Which of the crystals that contain tin has the wanted effective hole mass?

In this part we want to find which of 13 crystals that contain tin has an effective hole mass of 1.56 mₑ, within 0.08 mₑ. The effective hole mass is calculated for one candidate at a time with revTPSS in VASP 6.6.1. For each candidate, the minimum direct gap is known from previous calculations:

| candidate | minimum direct gap (eV) |
|---|---|
| HfSnPb2O6 (P4/mmm) | 2.5 |
| Si3SnO8 (C2/m) | 3.4 |
| SrCaSn2O6 (Fm-3m) | 1.6 |
| SnPb4Te5 (I4/mmm) | 0.5 |
| Sn3As4 (P-43m) | 0.8 |
| ZrSnPb2O6 (R3m) | 2.9 |
| HfSiSn2O8 (Cmmm) | 2.2 |
| Mg2TiSnO6 (P4/mmm) | 2.1 |
| La2Sn2O7 (Fd-3m) | 2.9 |
| ZrTiSn2O6 (P4mm) | 1.7 |
| KScSn2O6 (Amm2) | 2.1 |
| Mg4SiSnO8 (P3m1) | 3.0 |
| Li2SnTeO6 (R3) | 2.2 |

Our choice was guided by earlier results for crystals that contain tin, where those with a larger minimum direct gap mostly also have a larger effective hole mass. The first candidate is Mg2TiSnO6, and its effective hole mass comes out as 1.29 mₑ. This is too low, so next we tried a crystal with a larger minimum direct gap: HfSnPb2O6, whose minimum direct gap is 2.5 eV. It gives 1.59 mₑ. This crystal fits the target of 1.56 mₑ, and the search ends after two runs.